### The thickness of a film with (110) faces at which InP (zinc blende) reaches the wanted mean nearest-neighbour distance

To find the thickness of a film with (110) faces at which InP (zinc blende) has a mean nearest-neighbour distance of 2.5542 Å (within 0.0020 Å), I did a series of PBE runs with GPAW. The set-up only allows runs at 4.2, 8.4, 12.6 and 16.9 Å, so I can't check any intermediate values.

Starting at 16.9 Å, I obtained 2.5595 Å. The first run used a setting at one end of the range, and its result was too high. That leaves only the settings on one side, so I tried 12.6 Å next, which gave 2.5545 Å. That falls within the tolerance, so no further runs were needed.